# Finding the strain along [0001] under uniaxial stress that sets the band gap of Mo2TeSeS2 (P3m1)

Which strain along [0001] under uniaxial stress gives Mo2TeSeS2 (P3m1) a band gap of 1.59 eV, within 0.01 eV? Runs with PBE0@PBE in GPAW are used to find it. Before these calculations, all structures had been relaxed with PBE+D3(BJ). Runs are available only at -2, -1, 0, +1 and +2 %.

The first setting is 0 %. It gives 1.52 eV. This lies below the target. A single run cannot show the trend, so the next run is at -1 %. The result is 1.45 eV. From a straight line through the last two runs, the target lies at about +1.0 %. At +1 %, the nearest setting, the result is 1.59 eV. No further runs are needed. The tolerance is met.